The aim is to find the biaxial strain in the (0001) plane at which SrHfO3 (R-3) has a volume per atom of 14.9 Å³ (tolerance 0.1 Å³). Calculations were run with PET-OMAD-S in UPET. The available settings are limited to -1, 0, +1 and +2 %.

The search begins at −1 %, which yields 14.3 Å³. It is known that stretching a crystal usually gives it more volume. As the value at this point was too low, +1 % was chosen next and returned 14.6 Å³.

The change was in the right sense but insufficient, so +2 % is tried, with a result of 14.8 Å³. The result falls within the tolerance, which completes the search.